**Choice of the strain along [11-20] under uniaxial stress for a prescribed volume per atom of Si2GeSn (R3m)**

Objective: the strain along [11-20] under uniaxial stress at which Si2GeSn (R3m) has a volume per atom of 23.272 Å³, to within 0.010 Å³. Method: LDA as implemented in the unnamed code. Calculations are available only at the following settings: -1.5, -1, -0.5 and 0 %.

The first run, at -1 %, gives 23.305 Å³. The current value is too high. Since stretching a crystal usually gives it more volume, the next run uses -1.5 % and gives 23.243 Å³. No available setting reproduces 23.272 Å³ within the tolerance. The results for -1.5 % and -1 %, which are neighbours, lie on either side of it. Of the two, -1.5 % is closer, at 23.243 Å³. A linear estimate between them gives about -1.27 %.